Calculations with PBEsol in VASP 6.6.1 are run on one candidate at a time to find which of 9 crystals that contain nitrogen has a formation energy of −0.33 eV/atom, within 0.05 eV/atom. Earlier calculations give the following volume per atom for each candidate.

| candidate | volume per atom (Å³) |
|---|---|
| Sc4AlN5 (I4/mmm) | 10.71 |
| HfMo4CN4 (Imm2) | 10.44 |
| ZrHf2C2N (C2/m) | 12.10 |
| MgSnN2 (P3m1) | 14.04 |
| Ga3InAsN3 (P3m1) | 14.86 |
| Mg4Si3GeN8 (P1) | 10.92 |
| Ga5In3N8 (P3m1) | 12.87 |
| Li2PbBiN (P4mm) | 18.92 |
| Al7BN8 (Cm) | 9.83 |

For crystals that contain nitrogen, earlier data link a larger volume per atom to a higher formation energy in most cases, and this steers the selection.

The first candidate is Ga3InAsN3, with a formation energy of −0.17 eV/atom. Above target. Next is MgSnN2, whose volume per atom is smaller, at 14.04 Å³. It returns −0.36 eV/atom. The result is close enough to the target, and the search among crystals stops here.